**Exercise: tuning the volume per atom of SiGeSn2 (R3m) through the biaxial strain in the (0001) plane**

The task is to find the biaxial strain in the (0001) plane that brings the volume per atom of SiGeSn2 (R3m) to 29.8 Å³, within 0.1 Å³. Each run is a calculation with PBEsol in SIESTA. The calculations are limited to the settings 0, +1.2, +2.4 and +3.6 %.

At 0 %, the calculation gives 28.2 Å³. We have a value that is too low. It is known that stretching a crystal usually gives it more volume. That points the search toward +1.2 %. With +1.2 % we obtain 28.7 Å³. From the last two points, a straight line predicts the target at roughly +3.8 %. We choose +3.6 %, which is closest. The result is 29.7 Å³. The value matches the target within the tolerance. The search is complete after three runs.